Search for the thickness of a film with (10-10) faces that brings the mean nearest-neighbour distance of PdTe (NiAs type) to 2.72 Å, within 0.01 Å. The values are calculated with PET-MAD-S 1.6 in UPET. The set of possible settings is fixed. It consists of 3.6, 7.2, 10.8 and 14.4 Å.

Start at 14.4 Å. Result: 2.78 Å. A value that is too high at an end setting leaves one direction open. The search takes that direction. 10.8 Å gives 2.76 Å.

Go further in the same direction. At 7.2 Å, the result is 2.74 Å. Not far enough yet. Continuing in the same direction, the run at 3.6 Å gives 2.72 Å. That meets the tolerance, and the search stops after four runs.